At which biaxial strain in the (010) plane does the band gap of SiO2 (C2/c) reach 5.47 eV, within 0.01 eV? Calculations with PBEsol in CP2K are used to answer this question. The crystal structures used here had previously been relaxed with PBE. Within this study, a crystal can be computed at -1.6, -0.8, 0, +0.8 and +1.6 % only.

Starting at 0 % gives a value of 5.42 eV. Too low, then, though one run cannot tell which way to adjust. A second run at +1.6 % produces 5.33 eV. A linear estimate from the two most recent results points to roughly -0.89 %. The closest setting that can be used is -0.8 %, and it yields 5.47 eV. With this result inside the tolerance, the search is complete after three runs.